A search of crystals that contain iridium for a prescribed density

The question considered here is which of 10 crystals that contain iridium has a density of 5.688 g/cm³, within 0.300 g/cm³. The density is calculated for one candidate at a time with MACE-MPA-0 in MACE 0.3.16. Known in advance for all candidates is the mean atomic mass, as listed here:

| candidate | structure | mean atomic mass (u) |
|---|---|---|
| IrRu | P-3m1 | 146.64 |
| LaIr2Si2 | I4/mmm | 115.90 |
| Al9NiAgIr | P4mm | 50.14 |
| Al4CoIr | Cmmm | 59.85 |
| Fe5Rh4Ir | P4/m | 88.31 |
| TiIr2Mo5 | P-4m2 | 114.01 |
| TaAlAgIr | F-43m | 127.01 |
| BaSrIrO4 | I4mm | 68.74 |
| TiAlIrRu | P4mm | 92.03 |
| NiIrRuSi6 | Imm2 | 57.83 |

The choice follows a trend seen in earlier results for crystals that contain iridium, in which a higher mean atomic mass mostly goes with a higher density. Starting with TaAlAgIr, one obtains a density of 13.052 g/cm³. Since the value is too high, Al4CoIr is calculated next, its mean atomic mass (59.85 u) being lower. The result is 6.215 g/cm³. A straight line through the preceding two results points to a mean atomic mass of about 54.67 u. The candidate nearest this value is NiIrRuSi6 (57.83 u), for which 6.486 g/cm³ is obtained. Against the expected tendency, NiIrRuSi6 lies further from the target. Evidently the mean atomic mass does not determine the result alone. The search proceeds. As the result exceeds the target, the next candidate should have a lower mean atomic mass. Al9NiAgIr, with 50.14 u, gives 5.608 g/cm³. Since this result is within the tolerance, the crystal in question is the one looked for.